For AlAgS2 (P3m1), the question is which share of S replaced by Se gives a gap between filled and empty levels of 2.03 eV, to within 0.03 eV. It is answered with r2SCAN calculations in the unnamed plane-wave code. No settings other than 0, 5.56, 12.5 and 25 % are available for calculation.

First run: 2.32 eV at 0 %. The first run used a setting at one end of the available range, and its value was too high. Only settings on one side therefore remain, and the next is 12.5 %, which gives 2.03 eV. The result is close enough to the target, and no further runs are needed.